Which of 10 crystals that contain antimony has an effective electron mass of 0.49 mₑ, within 0.02 mₑ? Each candidate is calculated in turn. The calculations use GLLB-SC in GPAW 26.7.0. Before these calculations, the structures had been relaxed with r2SCAN+D3(BJ).

Each candidate already has a calculated minimum direct gap. The values are as follows.

| candidate | minimum direct gap (eV) |
|---|---|
| SbI3 (P6_3) | 2.988 |
| SbTeI (P2_1/c) | 1.688 |
| Bi3SbTe6 (Pm) | 0.798 |
| Bi3SbTe5S (Cm) | 0.703 |
| BiSbS2I2 (Pmn2_1) | 2.900 |
| BiSb3Se6 (Cm) | 0.451 |
| BiSbTe3 (C2/m) | 0.594 |
| Sb2O3 (Fd-3m) | 5.227 |
| BiSb3Te6 (Pm) | 0.650 |
| Sb4Se3S3 (Pmn2_1) | 1.927 |

Earlier results cover crystals that contain antimony. In them, a larger effective electron mass usually accompanies a larger minimum direct gap. That trend guides which candidate comes next. BiSb3Se6 is calculated first. Its effective electron mass is 0.15 mₑ. Too low. The next pick is SbI3, whose minimum direct gap is larger, at 2.988 eV. The result is 0.50 mₑ. The match is found. The search ends here, after two runs.